Which of 12 films with (11-20) faces that contain sulfur has a minimum direct gap of 0.8 eV within 0.1 eV? Candidates are calculated one after the other with PBEsol in the unnamed plane-wave code.

Values of mean nearest-neighbour distance for each candidate, from earlier calculations, are listed below.

| candidate | crystal structure | film | mean nearest-neighbour distance (Å) |
|---|---|---|---|
| ZnS(11-20) | P6_3mc | 3.8 Å | 2.234 |
| ZnHgSeS(11-20) | R3m | 8.1 Å | 2.362 |
| Hg5Te2Se2S(11-20) | R3m | 4.4 Å | 2.597 |
| Zn5Te2Se2S(11-20) | R3m | 6.1 Å | 2.416 |
| CdPbSeS(11-20) | R3m | 6.3 Å | 2.594 |
| Zn4Se3S(11-20) | R3m | 7.9 Å | 2.346 |
| Cd4As2S(11-20) | P3m1 | 11.1 Å | 2.507 |
| Pb3TeSeS(11-20) | P3m1 | 10.9 Å | 2.809 |
| Zn2Cd3Te3S2(11-20) | R3m | 4.3 Å | 2.483 |
| Zn3Hg2S5(11-20) | – | 8 Å, S at the surface | 2.331 |
| Zn5Te3S2(11-20) | R3m | 4.1 Å | 2.372 |
| MgZn4Se4S(11-20) | R3m | 6.0 Å | 2.371 |

Among films with (11-20) faces that contain sulfur, a larger mean nearest-neighbour distance has mostly been found together with a smaller minimum direct gap in earlier results. This trend is used to select candidates.

The first candidate is Zn5Te2Se2S(11-20). Its minimum direct gap comes out as 1.9 eV.

Since the value is above the target, Hg5Te2Se2S(11-20) is chosen next for its larger mean nearest-neighbour distance of 2.597 Å. It yields 1.2 eV.

Above target. Next is Pb3TeSeS(11-20), with a larger mean nearest-neighbour distance (2.809 Å). Result: 0.8 eV.

The crystal therefore matches the target, and no further candidates are needed.